# Finding the right biaxial strain in the (001) plane for a target minimum direct gap of Al3Sb2As (Imm2)

We want to find the biaxial strain in the (001) plane at which Al3Sb2As (Imm2) has a minimum direct gap of 1.05 eV, to within 0.01 eV. The calculations use PBE in VASP 6.6.1. Only the settings -3, -2, -1 and 0 % can actually be computed here.

Our first calculation is at 0 %, and it gives 1.01 eV. We started at the edge of the range and landed too low. From here the search can only go one way, so we try −1 %. This gives 1.05 eV. That meets the target, so we stop after two runs.